Worked exercise: using LDA in GPAW 26.7.0, determine the pressure for which the density of TaMo7 (C2/m) equals 11.62 g/cm³ to within 0.03 g/cm³. It should be borne in mind that the computations are limited to 0, 4, 8 and 16 GPa.

The opening run is made at 4 GPa, and it returns 11.78 g/cm³.

It is known that pressure raises the density. With the present result too high, that points us towards 0 GPa, and the calculation there gives 11.61 g/cm³.

That result is close enough to the target of 11.62 g/cm³, and the search ends after two runs.